Search over biaxial strain in the (0001) plane for a chosen minimum direct gap of Zn2Cd2SeS3 (P3m1)

The task is to find the biaxial strain in the (0001) plane at which the minimum direct gap of Zn2Cd2SeS3 (P3m1) reaches 0.956 eV, within 0.008 eV. Each run is a PBEsol calculation in VASP. The workflow accepts -3, -1.5, 0, +1.5 and +3 % as settings and no others.

The first run, at 0 %, gives 1.089 eV. This is too high, and one run does not show which way to go. A second run at +1.5 % gives 1.112 eV.

Since the last step led away from the target, the next run goes to the other side, at -1.5 %, and yields 1.039 eV. The last step went the right way but not far enough. The next run goes further, to -3 %, and gives 0.951 eV. The target is met at -3 %, with 0.951 eV. This took four runs.